**Searching crystals of space group P-4m2 for a chosen band gap**

Which of 11 crystals of space group P-4m2 has a band gap of 0.9 eV, within 0.1 eV? We calculate the band gap of one candidate at a time with PBE+D3 in VASP. Earlier work has calculated the volume per atom for all candidates. The table lists them.

| candidate | volume per atom (Å³) |
|---|---|
| AlBP2 | 15.773 |
| Cs2Sn2Br3Cl3 | 37.127 |
| Zn2SeS | 21.069 |
| In2SbAs | 32.160 |
| GaAlP2 | 20.505 |
| AlInAs2 | 25.784 |
| GaAlN2 | 11.014 |
| AlInP2 | 22.991 |
| GaAlAs2 | 23.200 |
| Hg2TeS | 30.277 |
| Zn3CdTe2S2 | 25.035 |

Among crystals of space group P-4m2, a larger volume per atom mostly goes with a smaller band gap, according to earlier results. The search uses this to pick its next candidate.

1. The search starts with AlInAs2. Its band gap is 0.6 eV.
2. The result falls short. The next candidate, GaAlAs2, has a smaller volume per atom of 23.200 Å³ and yields 1.0 eV.

That matches the target of 0.9 eV, and the search ends after two runs.